**Finding the biaxial strain in the (110) plane that gives SiC (zinc blende) a chosen volume per atom**

This section describes a search: at which biaxial strain in the (110) plane does the volume per atom of SiC (zinc blende) come to 10.68 Å³, within 0.01 Å³? The calculations were done with PBEsol+D3, using SIESTA 5.4.2. Keep in mind that calculations can be run only at 0, +0.5, +1 and +1.5 %, so the answer has to be one of these settings.

We start at +0.5 % and obtain 10.51 Å³.
The result so far is too low, and stretching a crystal usually gives it more volume. On that basis the search continues with +1 %, which returns 10.59 Å³.
The last two points, joined by a straight line, suggest about +1.56 %. We take the nearest available setting, +1.5 %, which gives 10.69 Å³.
The result lies within the tolerance, which completes the search after three runs.